We determine, with PBE calculations in GPAW 26.7.0, the share of Si replaced by Sn that brings the shear modulus of Mg2Si (antifluorite) to 35.0 GPa within 1.0 GPa. The available settings are limited to 0, 25, 50 and 75 %.

The first run, at 50 %, gives 32.5 GPa. This falls short of the target. A second run at 25 % is needed to find the direction, and it gives 37.9 GPa. No setting meets the target. The target lies between the results for the neighbouring settings 25 % and 50 %, but neither is within the tolerance. The closest is 50 %, with 32.5 GPa. Linear interpolation between the two results reaches 35.0 GPa at about 38 %.